Find the pressure at which CsF (rock salt) has a heat capacity at 300 K of 24.91 J/(K·mol of atoms), within 0.06 J/(K·mol of atoms). The runs use PBEsol in Quantum ESPRESSO. Runs are possible only at 0, 1, 2 and 3 GPa.

A first run at 1 GPa yields 25.22 J/(K·mol of atoms).

One run above the target fixes no direction, so a second is made at 2 GPa, giving 24.88 J/(K·mol of atoms). This is within the tolerance, and the search stops here, after two runs.